Task for CoRu3 (Imm2): tune the strain along [010] under uniaxial stress until the mean nearest-neighbour distance hits 2.538 Å, within 0.004 Å. All runs use PBEsol in Quantum ESPRESSO. The setup allows runs at -3, -1.5, 0, +1.5 and +3 % and at no other settings.

Starting point 0 %. Result: 2.561 Å.

The current value is too high. Because stretching a crystal usually moves its atoms apart, the search continues with −3 % and gets 2.518 Å.

The linear estimate from the last two runs points to −1.6 %. We run at −1.5 %, the closest setting we have, and get 2.540 Å.

The value is close enough to 2.538 Å, so the search closes after three runs.